## Identifying a crystal with a given mean nearest-neighbour distance among crystals that contain bromine

We search 12 crystals that contain bromine for one with a mean nearest-neighbour distance of 2.5707 Å within 0.0400 Å, calculating mean nearest-neighbour distance with r2SCAN in VASP for one candidate at a time.

Known values of mean atomic mass for all candidates are as follows.

```
candidate            structure  mean atomic mass (u)
Rb2SeBr6                 Fm-3m                  81.0
Cs2SnPbBr6              I4/mmm                 107.1
K2BrClO6                   R3m                  29.0
CsSnBr2Cl               P4/mmm                  89.4
KBrF4                   I4/mcm                  32.5
Cs2Cd2Br3Cl3              R-3m                  83.7
CsGeBr3       cubic perovskite                  89.1
NaAsBrN                    R3m                  48.0
Cs2LiLaBr6               Fm-3m                  89.1
Ag2BrCl                  P-4m2                  82.8
Ga4Br7                    R-3m                  76.2
Li6VBr7Cl                 I4mm                  45.8
```

Previous results for crystals that contain bromine establish a tendency for the mean nearest-neighbour distance to be larger where the mean atomic mass is higher. The search makes use of this.

Initial candidate: NaAsBrN, with 2.4263 Å. The last value lies below the target. Moving to a higher mean atomic mass, Ga4Br7 (76.2 u) is calculated, and 2.5660 Å is obtained. This crystal is therefore identified as the one sought, and no further candidates are examined.